Mg2Zn3O5 (Cm): adjusting the share of Zn replaced by Cd to obtain a set band gap

The aim of this part was to find the share of Zn replaced by Cd at which the band gap of Mg2Zn3O5 (Cm) reached 1.5 eV, within 0.1 eV. To answer this, calculations were run with PBEsol in Quantum ESPRESSO 7.5. We were able to run the calculations at 0, 33.3, 66.7 and 100 % and at no other settings.

A first run was made at 100 %. It gave 0.6 eV. The value from the first run was too low, and that run had been made at one end of the range of settings. This left only settings on one side, and of these 33.3 % was run next, giving 1.1 eV. The direction was right but the step was too small. A run further on, at 0 %, gave 1.5 eV. As this was close enough to 1.5 eV, the search was finished.